## Target ionisation energy within a set of films with (100) faces

Among 12 films with (100) faces, one is sought whose ionisation energy equals 4.762 eV to within 0.070 eV. Calculations with AM05 in SIESTA are made for a single candidate at a time. Prior to these calculations, all structures had been relaxed using PBE.

The candidates and their band gap, as obtained in earlier calculations, are tabulated below.

```
candidate        crystal structure    film  band gap (eV)
LiBeAs(100)                 P4/nmm  11.3 Å           1.22
Pb5SeS4(100)                  Immm   8.6 Å           1.25
Mg5TeSe3S(100)                Imm2   4.3 Å           2.80
CsVAs2Te7(100)                  C2   5.3 Å           0.28
MgZnO2(100)                   C2/m   6.4 Å           2.28
ZrO2(100)                   Pca2_1  10.6 Å           3.69
BaZrS3(100)                   Pnma  10.8 Å           0.89
Zn4HgTeSe4(100)               Imm2   8.4 Å           1.38
ZnSiO3(100)                   C2/m  11.8 Å           1.30
In5AsN4(100)                  Imm2   5.5 Å           0.49
CdHg4Se5(100)                I-4m2   4.4 Å           1.56
MgO(100)                  P4_2/mnm  13.9 Å           2.91
```

Among films with (100) faces, a larger band gap has mostly gone with a higher ionisation energy in earlier results. This trend is used to choose which candidate to try. The search starts with MgZnO2(100), which gives 4.958 eV. Since the result is above the target, CdHg4Se5(100) is chosen next for its smaller band gap of 1.56 eV. Its result is 5.538 eV. CdHg4Se5(100) does not follow the expected trend: its result is further from the target. The band gap alone is therefore not a reliable guide, and the search carries on. With the value above the target, a candidate with a smaller band gap is needed, and In5AsN4(100) (0.49 eV) gives 4.747 eV. This crystal is therefore the one being looked for.